This experiment searches 11 crystals that contain oxygen for a minimum direct gap of 2.0 eV, allowing 0.2 eV either way. Each candidate is calculated separately with PBE+D3(BJ), using ABINIT.

The mean nearest-neighbour distance of each candidate is known from earlier calculations and is listed in the table below.

```
candidate  structure  mean nearest-neighbour distance (Å)
AlHO2           Pnnm                                 1.38
BeO         wurtzite                                 1.64
CaSO4          F-43m                                 1.60
CsClO3           R3m                                 1.85
RbClO3           R3m                                 1.82
SnO           Pmn2_1                                 2.15
SiO2          rutile                                 1.76
SnO2          P6_3mc                                 2.11
LuAlO3           R3c                                 1.95
MgSnO2          P4mm                                 2.06
MgAl2SiO6      P-3m1                                 1.80
```

Among crystals that contain oxygen, a larger mean nearest-neighbour distance has mostly gone together with a smaller minimum direct gap in earlier results. The search uses this as a guide.

We start with LuAlO3. Its minimum direct gap comes out as 5.0 eV.

The value is too high. We move to a larger mean nearest-neighbour distance and take SnO (2.15 Å), which gives 1.9 eV.

With this the search is complete. This crystal meets the target of 2.0 eV within the tolerance.